**The share of Cd replaced by Zn at which Cd5Se2S3 (Cm) reaches a target mean nearest-neighbour distance**

For Cd5Se2S3 (Cm), we search for the share of Cd replaced by Zn that gives a mean nearest-neighbour distance of 2.42 Å within 0.01 Å. The calculations use PBE in the unnamed plane-wave code. The available settings are 0, 40, 60, 80 and 100 %, and no others.

At 100 %, the first run yields 2.38 Å. A first result below the target at the outermost setting leaves only one direction open. The search therefore turns to 60 % and finds 2.42 Å. The value falls within the tolerance, and the search concludes here.